# The work function of films that contain silicon: a targeted screening

The work function of 9 films that contain silicon is to be calculated with PBE in the unnamed code, one candidate at a time, until one meets 4.69 eV within 0.03 eV. The mean nearest-neighbour distance of each candidate is known from earlier calculations and is listed in the following table.

```
candidate         crystal structure    film  mean nearest-neighbour distance (Å)
Si2Ge5C3(11-20)                 R3m   5.2 Å                               1.9989
PtSi(001)                      Pnma  15.0 Å                               2.4227
TiMo2Si6(001)                  C222  13.0 Å                               2.5153
BaSi2(11-20)              CdI2 type  10.2 Å                               2.7409
TaSi2SnC2(11-20)               P3m1   4.7 Å                               2.0028
TiSiGe(001)                    C2/c   4.4 Å                               2.5285
TiCoSi(10-10)                 P-62m  20.9 Å                               2.4103
MoSiC2(11-20)                P6_3mc   4.7 Å                               1.8697
WSi2(0001)                   P6_422   8.9 Å                               2.4973
```

The choice of candidates was guided by earlier results for films that contain silicon, in which a larger mean nearest-neighbour distance mostly came with a smaller work function. The search starts with TiCoSi(10-10), for which the work function is 3.91 eV. The result is below the target, so Si2Ge5C3(11-20), with a smaller mean nearest-neighbour distance of 1.9989 Å, is calculated next and gives 4.60 eV. The value falls short of the target, so the next candidate has a smaller mean nearest-neighbour distance. This is MoSiC2(11-20), with 1.8697 Å, and it gives 4.67 eV. This is the crystal that was sought, and the search ends here.